# Pressure and the mean nearest-neighbour distance of AlGa3In2P6 (Cm): locating a target value

The task is to find the pressure at which AlGa3In2P6 (Cm) has a mean nearest-neighbour distance of 2.3531 Å. A deviation of 0.0030 Å is allowed. Each run is a calculation with LDA, done in CP2K 2026.2. A calculation is possible at 0, 3, 6 and 9 GPa, but at no other setting.

At 0 GPa, the first calculation gives 2.3970 Å.

We have a value that is too high. It is known that pressure usually brings the atoms closer together. This points to 3 GPa as the next setting. That run gives 2.3747 Å.

The last two runs define a straight line. On it, the target lies at roughly 5.9 GPa. The closest setting we can use is 6 GPa, which gives 2.3549 Å.

That is within the tolerance, and no further run is needed.

The table below lists all runs described above, in the order in which they were made.

```
pressure (GPa)  mean nearest-neighbour distance (Å)
0                                            2.3970
3                                            2.3747
6                                            2.3549
```